Question: which of the 12 crystals of space group Imm2 has a maximum zone-centre phonon frequency without LO shift of 198 cm⁻¹, within 20 cm⁻¹? I calculate the maximum zone-centre phonon frequency without LO shift with LDA in CP2K 2026.2, one candidate at a time.

The candidates with their known mean atomic mass:

```
candidate,mean atomic mass (u)
Si5Sn,43
Al3AsP2,36
Si3Ge5Sn2,68
ZnCd4Se2S3,77
Al3PN2,23
SiGe5,65
SnPb2SeS2,113
Si2Ge2PbC,70
AlGa2SbP2,58
Al3BiAsP,66
Si2Ge3Sn,65
ZnCd2Te3,112
```

Among crystals of space group Imm2, a higher mean atomic mass has mostly gone with a lower maximum zone-centre phonon frequency without LO shift in earlier results, so I let the mean atomic mass guide my choice.

I begin with Si2Ge2PbC and get 823 cm⁻¹.

Since the value is too high, I pick SnPb2SeS2, whose mean atomic mass is higher at 113 u. Result: 207 cm⁻¹.

This is the crystal I was looking for, and the search ends after two runs.